Objective: the biaxial strain in the (001) plane at which LaRh2As2 (P4/nmm) has a density of 8.90 g/cm³, to within 0.01 g/cm³. Method: r2SCAN as implemented in VASP. Calculations are available only at the following settings: -1.5, -0.75, 0, +0.75 and +1.5 %.

An initial run at 0 % gives 8.83 g/cm³.

It is known that stretching a crystal usually lowers its density. As the value so far is too low, the search moves to -1.5 %, which gives 8.95 g/cm³.

Taking the last two results as linear gives about -0.88 % for the target. The nearest available setting is -0.75 %, with 8.89 g/cm³.

This lies within the tolerance, and the search ends.